### Finding the biaxial strain in the (001) plane at which Ca2In (Pnma) reaches a set density

Search over biaxial strain in the (001) plane for Ca2In (Pnma). Target density: 3.617 g/cm³ within 0.010 g/cm³. Each run is a PET-OMAD-S calculation in UPET 0.3.1. The available settings are -2, -1, 0, +1 and +2 %. No others can be run.

Starting point: +1 %. Result: 3.465 g/cm³. The result is too low. From physics, stretching a crystal usually lowers its density. That points to -1 % as the next setting. -1 % gives 3.567 g/cm³. Drawing a straight line through the two latest runs points to about -2.0 %. So the next run is at -2 %, which gives 3.621 g/cm³. The target was 3.617 g/cm³. This result is within the tolerance. No further runs are needed.